Among 12 films with (11-20) faces that contain nitrogen, a crystal is sought with an electron affinity of 4.6 eV, within a tolerance of 0.1 eV. The electron affinity of each candidate is calculated in turn with PBE, using VASP. These calculations start from structures that had already been relaxed with PBEsol. Previous calculations supply the following values of the band gap for the candidates.

| candidate | crystal structure | film | band gap (eV) |
|---|---|---|---|
| Al2B3AsN6(11-20) | – | 8 Å, As at the surface | 2.62 |
| Al2PN(11-20) | R3m | 5.2 Å | 0.84 |
| Ca2NCl(11-20) | R-3m | 10.9 Å | 1.29 |
| CdSiN2(11-20) | R3m | 9.4 Å | 0.39 |
| Al3InN4(11-20) | P3m1 | 8.0 Å | 1.42 |
| ScAlInN3(11-20) | P3m1 | 9.4 Å | 0.38 |
| InN(11-20) | wurtzite | 10.6 Å | 0.37 |
| BN(11-20) | wurtzite | 8.9 Å | 3.83 |
| ScAlGaN3(11-20) | P3m1 | 9.7 Å | 1.94 |
| CaScTlN2(11-20) | R3m | 5.1 Å | 1.14 |
| Ca2IN(11-20) | R-3m | 3.8 Å | 1.37 |
| ScAl2B3N6(11-20) | – | 8 Å, Sc at the surface | 1.80 |

Previous results for films with (11-20) faces that contain nitrogen indicate that the electron affinity is mostly smaller where the band gap is larger. This relation informs the selection. For InN(11-20), the first candidate, the calculation yields 4.9 eV. This result is too high, so a crystal with a larger band gap is taken next: Al2PN(11-20), with a band gap of 0.84 eV. It gives 4.4 eV. Drawing a straight line through the two most recent results, the target corresponds to a band gap of approximately 0.65 eV. The closest remaining candidate is CdSiN2(11-20), at 0.39 eV, which gives 4.6 eV. This identifies the crystal sought, and the search concludes after three runs.